Calculations with PBEsol in GPAW were used to find the strain along [111] under uniaxial stress at which Ge3Sn4C (P-43m) has a density of 5.84 g/cm³, within 0.01 g/cm³. The settings at which runs are possible are limited to -1.2, 0, +1.2 and +2.4 %.

At 0 %, the first run gave 5.88 g/cm³. So far the value is too high. The next setting, +2.4 %, was picked on the side indicated by the fact that stretching a crystal usually lowers its density, and it gave 5.81 g/cm³. From a straight line through the last two runs, the target is expected at about +1.4 %. The closest available setting is +1.2 %, and it gave 5.84 g/cm³. This agrees with the target of 5.84 g/cm³ within the tolerance. In total, three runs were made.